For W2TeSe3 (single layer), the aim was to find the biaxial strain in its plane at which the mean nearest-neighbour distance came to 2.586 Å, to within 0.001 Å. This was done by calculations with PBE, using VASP 6.6.1. No settings other than -2, -1, 0, +1 and +2 % could be used for the runs.

At 0 %, the first calculation yielded 2.580 Å. The value obtained so far was too low. Since stretching a crystal usually moves its atoms apart, the next run used +2 %, which gave 2.592 Å. By a linear estimate through the last two points, the target lay at about +1.0 %. At +1 %, the nearest setting that could be used, the result was 2.586 Å. With this value inside the tolerance, the search was complete after three runs.